Among 11 crystals of two elements, the aim was a density of 4.166 g/cm³ to within 0.200 g/cm³. Each candidate was calculated in turn with PBE in the unnamed code. For guidance, the mean atomic mass was already available for every candidate, as listed.

| candidate | mean atomic mass (u) |
|---|---|
| CaSb4 (P6/mmm) | 105.4 |
| Ta4O (P4/mmm) | 148.0 |
| KMo (CsCl type) | 67.5 |
| BiF2 (I4/mmm) | 82.3 |
| Se3S2 (R-3m) | 60.2 |
| Ga3H (Fm-3m) | 52.5 |
| ScGa4 (P4/mmm) | 64.8 |
| BiP2 (P4/mbm) | 90.3 |
| TiS2 (P6_3/mmc) | 37.3 |
| Mg3Se4 (P-3m1) | 55.5 |
| SiC4 (P6_3/mmc) | 15.2 |

For crystals of two elements, a higher mean atomic mass had mostly come with a higher density in earlier results, so the search followed that trend.

The first candidate was CaSb4, with a density of 5.204 g/cm³.

This was too high, so the next candidate had a lower mean atomic mass: BiP2, at 90.3 u. It gave 5.861 g/cm³.

Contrary to the rule of thumb, BiP2 took the result further from the target. The mean atomic mass alone did not decide the outcome, and we continued. Since the result was too high, we chose KMo, with a lower mean atomic mass of 67.5 u. It gave 4.349 g/cm³.

This was the crystal being looked for, and the search ended there.